Picking a crystal by band gap among films that contain gallium

We search 11 films that contain gallium for a band gap of 0.85 eV, within 0.05 eV, using PBEsol calculations in VASP 6.6.1, one candidate after another. From earlier calculations, the mean nearest-neighbour distance is already known for each candidate:

```
candidate          crystal structure                     film  mean nearest-neighbour distance (Å)
Sc2GaN3(010)                    Immm                    8.9 Å                               2.1496
Ga5InAs6(10-10)                 P31m                    6.1 Å                               2.4460
GaIn3Bi4(001)                  I-42m                   14.7 Å                               2.9821
VGaSb(0001)                   P3_112                   11.6 Å                               2.6622
Ga2BiSb(110)                       –   9 Å, Sb at the surface                               2.6835
Sr5Al12Ga8(100)                    –  11 Å, Ga at the surface                               2.7735
ScAlGaN3(110)                   I4mm                    8.6 Å                               2.0319
GaAs(110)                          –   8 Å, As at the surface                               2.4383
Ga2InP3(11-20)                  P3m1                    7.9 Å                               2.3624
Al2GaInSb4(11-20)                R3m                    8.8 Å                               2.6756
Al3Ga2As3P2(010)                  Cm                    5.9 Å                               2.3766
```

For films that contain gallium, the mean nearest-neighbour distance and the band gap mostly move in opposite directions in earlier results, with a larger mean nearest-neighbour distance going with a smaller band gap. The choice below follows this. The search begins with Al2GaInSb4(11-20), whose band gap is 0.66 eV. With the value below the target, VGaSb(0001) is chosen for its smaller mean nearest-neighbour distance of 2.6622 Å. It yields 0.00 eV. Contrary to the rule of thumb, the result for VGaSb(0001) lies further from the target, which shows that mean nearest-neighbour distance is not all that matters. We carry on. Since the result is too low, we pick a crystal with a smaller mean nearest-neighbour distance, namely Sc2GaN3(010) (2.1496 Å), and get 0.85 eV. Since the result lies within the tolerance, the search is over and this crystal is the one sought.